Among 8 crystals of space group P6_3/mmc, one with a degree of spin polarisation near the Fermi level of 18.4 %, within 3.0 %, is to be found. Candidates are calculated one at a time with PBE in the unnamed plane-wave code.

The mean atomic mass of each candidate is already known and is listed below.

| candidate | mean atomic mass (u) |
|---|---|
| YCoO3 | 39 |
| Co3Mo | 68 |
| BaVS3 | 57 |
| VPbS3 | 71 |
| MnAgO2 | 49 |
| SrVS3 | 47 |
| LiErTa | 118 |
| Co3W | 90 |

Earlier results for crystals of space group P6_3/mmc show that those with a higher mean atomic mass mostly have a lower degree of spin polarisation near the Fermi level. This was used to guide the choice.

The search starts with YCoO3, for which a degree of spin polarisation near the Fermi level of 84.1 % is obtained.

Since the last value exceeds the target, a candidate with a higher mean atomic mass is chosen. Co3W (90 u) gives 16.9 %.

This crystal is the one sought, and the search ends.